The aim is the pressure giving RuO2 (rutile) a volume per atom of 9.873 Å³, within 0.010 Å³, found by LDA calculations in Quantum ESPRESSO 7.5. The computed data cover only the settings 0, 3, 6 and 9 GPa.

Initially, at 9 GPa, the value is 9.792 Å³.

With the current value too low, the search moves to 6 GPa, because pressure lowers the volume per atom. This setting gives 9.880 Å³.

The result matches the target of 9.873 Å³ within the tolerance, so the search ends after two runs.